### Selecting among crystals that contain potassium by linear thermal expansion coefficient at 300 K

The aim is to identify one of 14 crystals that contain potassium with a linear thermal expansion coefficient at 300 K of 23.3 ×10⁻⁶/K, accurate to 0.8 ×10⁻⁶/K, and PET-OMAD-S calculations in UPET are carried out candidate by candidate.

The shear modulus of each candidate is known from earlier calculations and is listed in the following table.

| candidate | shear modulus (GPa) |
|---|---|
| K7NaSe4 (P-43m) | 8 |
| K2HF (P4/mmm) | 14 |
| K8Se3S (Pm-3m) | 9 |
| K4CdP2 (R-3m) | 8 |
| CsK2La3S6 (C2/m) | 19 |
| K4Mg4SbP3 (I4mm) | 18 |
| K4CdAsP (R3m) | 8 |
| KNa3Mg4Sb4 (I4mm) | 14 |
| K2PdC2 (P-3m1) | 16 |
| KInSe2 (I4/mcm) | 12 |
| K3Cu3P2 (R-3m) | 12 |
| KAuF4 (I4/mcm) | 10 |
| K2BrCl (P4/mmm) | 9 |
| K2PdBr4 (P4/mmm) | 7 |

Earlier results for crystals that contain potassium point to a common trend: where the shear modulus is higher, the linear thermal expansion coefficient at 300 K is mostly smaller. This relation guided the choice of candidates.

1. The first calculation, for K3Cu3P2, returns 36.6 ×10⁻⁶/K.
2. The value lies above the target, which points to a candidate whose shear modulus is higher. For K4Mg4SbP3, with 18 GPa, the result is 23.3 ×10⁻⁶/K.

This crystal is therefore the one that was sought, and the search ended there.